Which of 13 crystals of space group P6/mmm has a volume per atom of 12.3 Å³, within 0.6 Å³? We calculate the volume per atom with r2SCAN in VASP 6.6.1, one candidate after another. For all candidates, the mean atomic mass is known in advance, as the following table shows.

```
candidate  mean atomic mass (u)
YSc3B8                       26
LaAu2                       178
SrSi2                        48
YRu3B2                       69
LiCu2                        45
TaSi2                        79
Sn                          119
Nb                           93
HfBe2                        66
LaGe2                        95
LaHg2                       180
InCu2                        81
ScNbB4                       30
```

For crystals of space group P6/mmm, earlier results link a higher mean atomic mass to a mostly larger volume per atom, and the search relies on this link. For the first candidate, HfBe2, the calculation yields 13.0 Å³. Since the result is too high, the next candidate has a lower mean atomic mass. We choose LiCu2 (45 u) and obtain 12.3 Å³. The result matches the target within the tolerance, which identifies this crystal as the one sought.